For LuYAl2O6 (P-3m1), the biaxial strain in the (10-10) plane giving a band gap of 3.37 eV within 0.01 eV is searched for, using PBE as implemented in VASP 6.6.1. The settings considered here are restricted to -0.8, 0, +0.8 and +1.6 %.

Starting at 0 %, the calculation gives 3.45 eV. The result exceeds the target. A second run, at +0.8 %, is needed to establish the direction, and it gives 3.41 eV. A straight line through the last two runs reaches the target at about +1.60 %. The nearest available setting, +1.6 %, gives 3.37 eV. The target is thus reached within the tolerance, and the search was completed after three runs.